Target: a minimum direct gap of 0.756 eV, within 0.100 eV, among 10 crystals that contain aluminium. Each candidate is calculated separately with PBE in Quantum ESPRESSO 7.5. The geometries used here were relaxed with PBEsol first.

The candidates, with their mean atomic mass, which is known already:

```
candidate	mean atomic mass (u)
LaYAl2O6 (P-3m1)	37.78
AlBi3O6 (R3)	74.99
YScAl2O6 (P-3m1)	28.38
AlInO3 (R-3c)	37.96
Sc2AlN3 (Cm)	26.49
AlGaCu2Te4 (I-4)	91.77
LaTiAlGeO6 (F-43m)	38.24
MgAl2O4 (spinel)	20.32
ScAl3In2N6 (P31m)	36.63
CaAlPbBiO6 (F-43m)	57.92
```

Guide for the choice: in earlier results for crystals that contain aluminium, those with a higher mean atomic mass mostly have a smaller minimum direct gap.

AlBi3O6 goes first and comes out at 2.431 eV. That's too high, so next is a crystal with a higher mean atomic mass: AlGaCu2Te4, at 91.77 u. It gives 0.712 eV. That matches the target of 0.756 eV, and the search is done after two runs.